The search concerns 14 crystals of space group P4/mmm, and the goal is a formation energy of -2.7489 eV/atom, within 0.1000 eV/atom. With r2SCAN in VASP, the candidates are calculated one at a time. The table that follows lists the mean nearest-neighbour distance of each candidate, taken from earlier calculations.

| candidate | mean nearest-neighbour distance (Å) |
|---|---|
| NbMo3 | 2.754 |
| ZrGe2SnO6 | 2.182 |
| La2MgTiO6 | 2.075 |
| TiVAl2 | 2.726 |
| GaInAs2 | 2.791 |
| MgZnAu6 | 2.866 |
| Ba2NbSnO6 | 2.218 |
| ZrHfSn2O6 | 2.227 |
| Ca2SO | 2.669 |
| Ru3WSi2 | 2.522 |
| BaSr2Sn3O9 | 2.207 |
| RbNaF2 | 2.641 |
| RbSr3AsSe2 | 3.101 |
| RbScHf2O6 | 2.117 |

Earlier results for crystals of space group P4/mmm show that those with a larger mean nearest-neighbour distance mostly have a higher formation energy. This trend guides the choice of candidates. The first candidate is Ca2SO, whose formation energy comes out at -2.5575 eV/atom. This is too high, so a crystal with a smaller mean nearest-neighbour distance comes next: RbNaF2, with 2.641 Å. It gives -2.7621 eV/atom. With this result inside the tolerance, the search among the crystals stops here.